Tuning the minimum direct gap of CdHgS2 (P3m1) by pressure

The target is a minimum direct gap of 0.21 eV for CdHgS2 (P3m1), with a tolerance of 0.01 eV. The pressure is varied between runs, each calculated with PBEsol in FLEUR. At settings other than 0, 2, 4 and 6 GPa, no runs could be done.

At 0 GPa, the first calculation yields 0.16 eV. Since the search began at an end of the range and the result there is too low, only one side of the range is left to examine. The calculation at 2 GPa gives 0.21 eV. This lies within the tolerance, and the search ends after two runs.